The aim is to find, among 8 crystals that contain vanadium, one with a formation energy of -0.248 eV/atom, within 0.030 eV/atom. Candidates are calculated one by one with MACE-MPA-0 in MACE 0.3.16.

The table lists the mean nearest-neighbour distance of every candidate, taken from earlier calculations.

```
candidate	structure	mean nearest-neighbour distance (Å)
VIrRuGe	P4mm	2.5936
Ta2VMoC2	P3m1	2.1311
NbVSiC	R3m	2.2286
TaV2MoP4	P-6m2	2.4120
Ti2VC3	I4/mmm	2.1072
HfVN2	Pmmn	2.1512
Ti5V3Cr16	P-43m	2.5409
V3Sn	Pm-3n	2.5550
```

In earlier results for crystals that contain vanadium, the formation energy is mostly higher when the mean nearest-neighbour distance is larger. This is used to choose the next candidate.

1. Starting with HfVN2 gives a formation energy of -1.338 eV/atom.
2. To bring the value up, VIrRuGe is taken next, with a larger mean nearest-neighbour distance of 2.5936 Å. It gives -0.262 eV/atom.

The target value -0.248 eV/atom is met by this crystal, and the search stops.